We go through 12 crystals of space group P3m1 one at a time, computing the effective hole mass with r2SCAN in VASP, until one lands within 0.03 mₑ of 0.24 mₑ. The structures come from an earlier relaxation with PBEsol, a different method from the one used here.

The table lists the minimum direct gap of every candidate, taken from earlier calculations.

| candidate | minimum direct gap (eV) |
|---|---|
| Mg8SeS7 | 3.448 |
| YAlGa2N4 | 2.507 |
| Al3As2P | 2.707 |
| CdSnTeS | 1.262 |
| Y3ScO6 | 4.667 |
| Y2AsN | 1.721 |
| CdPbTeSe | 1.782 |
| Mg2Zn4Te3Se3 | 1.231 |
| In2TlP3 | 0.314 |
| YAlInN3 | 2.463 |
| Si5PbC6 | 1.201 |
| LaScSe3 | 1.835 |

Within crystals of space group P3m1, earlier results show that a larger minimum direct gap mostly means a larger effective hole mass. The search relies on this rule for these crystals only.

We begin the search at YAlGa2N4, which yields 0.88 mₑ. That is too high, so we move to a crystal with a smaller minimum direct gap: In2TlP3, at 0.314 eV. It gives 0.07 mₑ. The linear estimate from the last two results points to a minimum direct gap near 0.774 eV. The closest remaining candidate is Si5PbC6, at 1.201 eV. Result: 0.62 mₑ. End of search: three runs give no match. Going by the rule and the results, the wanted crystal needs a minimum direct gap from 0.314 eV to 1.201 eV. The remaining candidates all lie outside that window, and In2TlP3 comes closest with 0.07 mₑ.